**Selecting from crystals of three elements by maximum zone-centre phonon frequency without LO shift**

Which of 12 crystals of three elements has a maximum zone-centre phonon frequency without LO shift of 200.9 cm⁻¹, to within 20.0 cm⁻¹? We calculate the maximum zone-centre phonon frequency without LO shift with PBEsol in Quantum ESPRESSO 7.5, one candidate at a time.

The volume per atom of each candidate is known from earlier calculations and is listed below.

```
candidate	volume per atom (Å³)
WMoC2 (P-3m1)	10.3
Mg3HgSe4 (P-43m)	26.8
Mg2ZnO3 (P-3m1)	9.5
InBN2 (R3m)	10.4
Sc3PbC (Pm-3m)	18.3
Ta2PC (P6_3/mmc)	13.2
CdAs2O6 (P-31m)	11.3
ScNiSb (half-Heusler)	18.3
Mg3CdF8 (C2/m)	12.0
Ga2InSb3 (I-4m2)	30.4
Na6S5O (P3)	21.5
KSe3Cl (R3m)	30.4
```

To choose the next candidate, we use a trend seen in earlier results for crystals of three elements: where the volume per atom is larger, the maximum zone-centre phonon frequency without LO shift is mostly lower. First we calculate Sc3PbC and find 503.5 cm⁻¹. Since we are above the target, we choose a crystal with a larger volume per atom. Ga2InSb3, at 30.4 Å³, gives 209.0 cm⁻¹. The search is finished, since this crystal comes close enough to 200.9 cm⁻¹. It took two runs.